The question is which isotropic strain gives PbSe (rock salt) a pressure of 2.3 GPa, to within 0.4 GPa, and it is answered by r2SCAN calculations in the unnamed plane-wave code. Here the available settings are -1.99, -1.37, +0.29, +0.69, +0.73, +0.93, +2 and +4.95 %, and results exist for no others.

A first calculation at +4.95 % yields −5.4 GPa. We know that compressing the lattice raises the pressure. With the value so far too low, this tells us to continue with +0.69 %, and that run yields −1.0 GPa.

Taking the last two runs as points on a straight line puts the target at roughly −2.505 %. Running at −1.99 %, as near to that as the settings allow, gives 3.5 GPa. A straight line through the last two runs reaches the target at about −1.275 %. The nearest available setting is −1.37 %, which gives 2.3 GPa. Since this lies within the tolerance of the target value, we stop here, having made four runs in total.